We seek, among 12 crystals of space group P-4m2, a crystal whose minimum direct gap is 1.775 eV to within 0.100 eV. Each candidate is calculated in turn using PBE0 in VASP. The geometries used here come from an earlier relaxation with PBEsol. The mean atomic mass is already known for each candidate:

```
candidate  mean atomic mass (u)
HfSi3C4                   38.85
ZnCdO2                    52.45
ScAlN2                    24.99
AlGaBi2                  128.67
In2AsP                    83.88
GaBP2                     35.62
LaNbO4                    49.30
ScGaN2                    35.67
Ga2SbP                    73.05
Ga3InSb4                 101.38
NaLiHgTe2                 97.14
ZnCdSe2                   83.93
```

Among crystals of space group P-4m2, a higher mean atomic mass mostly goes with a smaller minimum direct gap, according to earlier results. The search uses this rule. The first candidate is ScGaN2. Its minimum direct gap comes out as 4.775 eV. The result exceeds the target. We therefore choose Ga3InSb4, whose mean atomic mass is higher (101.38 u), and obtain 1.388 eV. Drawing a straight line through the last two points gives a target mean atomic mass of about 93.87 u. The candidate closest to this is NaLiHgTe2, with 97.14 u. It yields 1.798 eV. The result meets the target of 1.775 eV, so this is the crystal that was looked for.